At which biaxial strain in the (001) plane does the effective hole mass of HfTi3O8 (Immm) come to 2.41 mₑ, within 0.01 mₑ? The question was answered with PBE calculations carried out in VASP. Runs are available at 0, +1.2, +2.4 and +3.6 % and at no other settings, which means the setting in question can only be one of these.

A first calculation at 0 % yields 2.57 mₑ.

With the first run placed at an extreme setting and its result too high, the remaining choices all lay on one side of it. The search therefore continued with +2.4 %, and the result there was 2.45 mₑ.

From a straight line through the last two runs, the target should be reached at about +3.2 %. The next run is therefore made at +3.6 %, the nearest setting available, and gives 2.41 mₑ.

The result is within the tolerance of the target, which concludes the search.